Problem: which of 9 crystals of three elements has a formation energy of -0.5191 eV/atom within 0.0700 eV/atom? The formation energy is calculated one candidate at a time with r2SCAN in VASP 6.6.1.

The mean atomic mass of each candidate is already known and is listed below.

| candidate | mean atomic mass (u) |
|---|---|
| MgZn2O3 (Cm) | 34 |
| CsAu3Te2 (P-3m1) | 163 |
| Cu5PdSn2 (Pm) | 83 |
| Al6C3N2 (R-3m) | 21 |
| Ca2MgS3 (Immm) | 33 |
| SrGaSi (Pmna) | 62 |
| Cu2As2O7 (C2/m) | 35 |
| TaMoN (I-4m2) | 97 |
| AlGa2N3 (C2/m) | 35 |

Earlier results for crystals of three elements show that those with a higher mean atomic mass mostly have a higher formation energy. This guides the choice of the next candidate. The first run, on Ca2MgS3, yields -2.1579 eV/atom. Too low. Next: CsAu3Te2, with a higher mean atomic mass (163 u). Result: -0.4605 eV/atom. The tolerance is met, and this crystal is the one looked for. The search took two runs.